Our aim is a crystal with a minimum direct gap of 2.083 eV, within 0.090 eV, among 10 crystals of space group P3m1. We calculate candidates one after the other with vdW-DF-C09 in SIESTA 5.4.2. All structures have already been relaxed with PBE, and we use them as they are.

The following table gives the known mean atomic mass for each candidate.

```
candidate,mean atomic mass (u)
Si2SnC3,35
AlGaBN3,25
MgZnCdO3,42
MgZn3O4,36
Si2GeC3,27
Si2PbC3,50
YAlBN3,28
Al2AsP,40
TiSiC2,25
AlInBN3,32
```

Among crystals of space group P3m1, a higher mean atomic mass mostly goes with a smaller minimum direct gap, according to earlier results. The search uses this to pick candidates.

Our first calculation, for AlInBN3, yields a minimum direct gap of 0.935 eV.

We are below the target and move to a lower mean atomic mass: AlGaBN3, at 25 u, yields 3.278 eV.

By linear estimate from the last two results, the target lies near a mean atomic mass of 29 u. The closest remaining candidate, YAlBN3 at 28 u, gives 1.836 eV.

A linear estimate from the last two results suggests a mean atomic mass of roughly 27 u. The closest remaining candidate is Si2GeC3, with 27 u, whose calculation yielded 3.242 eV.

After four runs, the search stops here. The results point to a mean atomic mass between 27 u and 28 u for the wanted crystal, yet no untried candidate lies in that interval. The nearest value comes from YAlBN3, with 1.836 eV.